Finding the biaxial strain in the (110) plane that gives TiN (rock salt) a chosen density

What biaxial strain in the (110) plane gives TiN (rock salt) a density of 5.470 g/cm³, within 0.009 g/cm³? GFN1-xTB calculations in tblite 0.8.0 provide the answer. Calculations are available only at 0, +1, +2 and +3 %.

The first result, at +1 %, is 5.537 g/cm³.

The value so far is too high. Since stretching a crystal usually lowers its density, the next setting is +2 %, which gives 5.473 g/cm³.

This meets the target of 5.470 g/cm³ within the tolerance after two runs.